You wanted to know which of the 13 crystals that contain silver has an effective hole mass of 0.927 mₑ, within 0.090 mₑ. Since the effective hole mass has to be calculated for one candidate at a time, I ran them one after another with LAK in VASP 6.6.1. I should add that the structures used here had already been relaxed with r2SCAN.

Earlier calculations give the band gap for every candidate, and I have collected these in the following table.

| candidate | band gap (eV) |
|---|---|
| SrAgSCl (P4/nmm) | 2.0 |
| AgNbO3 (R-3c) | 1.7 |
| SrAgSF (P4/nmm) | 2.0 |
| Ta8Ag2O21 (C2/m) | 2.8 |
| Cs2AgSbBr6 (Fm-3m) | 1.3 |
| AgSbSeS (R3m) | 0.9 |
| TaNbAg2O6 (R32) | 2.0 |
| Nb8Ag2O21 (C2/m) | 2.1 |
| TlAg3Se2 (C2/m) | 0.9 |
| In2CoAg3O6 (C2/m) | 1.4 |
| Rb2AgSbBr6 (Fm-3m) | 1.3 |
| Li2AgSbBr6 (Fm-3m) | 1.2 |
| Li3AgSe2 (R-3m) | 2.2 |

For crystals that contain silver, earlier results show the band gap and effective hole mass mostly rise together: where the band gap is larger, the effective hole mass is mostly larger as well. That guided the choice.

1. My first choice was Cs2AgSbBr6, and its effective hole mass turned out to be 0.364 mₑ.
2. The value fell short, so I went on to In2CoAg3O6, whose band gap of 1.4 eV is larger. It came out at 0.987 mₑ.

That makes this crystal the one being looked for, and the search stops here.